## V2PBr (Amm2): setting the density of states near the Fermi level by pressure

The goal is the pressure at which V2PBr (Amm2) has a density of states near the Fermi level of 0.542 states/eV per atom, to within 0.020 states/eV per atom. Runs use vdW-DF in SIESTA. The crystal structures were relaxed beforehand with PBE. Only the settings 0, 2.5, 5 and 10 GPa are available for runs.

The first run, at 2.5 GPa, gives 0.687 states/eV per atom.

The result lies above the target. To find the direction, a second run at 10 GPa follows, giving 0.924 states/eV per atom.

A straight line through the last two runs reaches the target at about −2.1 GPa. The nearest available setting is 0 GPa, which gives 0.539 states/eV per atom.

With this result inside the tolerance, the search is complete.